### Selection from crystals with the rock-salt structure by band gap

Among 15 crystals with the rock-salt structure, a band gap of 3.81 eV (tolerance 0.20 eV) is sought. Each candidate is calculated in turn with PBE0 using PySCF. Geometries were taken from a prior relaxation with PBEsol. Known values of mean atomic mass for the candidates:

```
candidate	mean atomic mass (u)
NaI	74.9
CaS	36.1
KBr	59.5
CsH	67.0
TlBr	142.1
KF	29.0
TlI	165.6
KCl	37.3
BaS	84.7
LiI	66.9
SrTe	107.6
CsCl	84.2
CuCl	49.5
KI	83.0
LiCl	21.2
```

Earlier results for crystals with the rock-salt structure show that those with a higher mean atomic mass mostly have a smaller band gap. This guides the choice.

The first candidate is NaI, with a calculated band gap of 5.36 eV. To bring the value down, BaS is taken next, with a higher mean atomic mass of 84.7 u. It gives 3.90 eV. This is the crystal that was looked for, after two runs.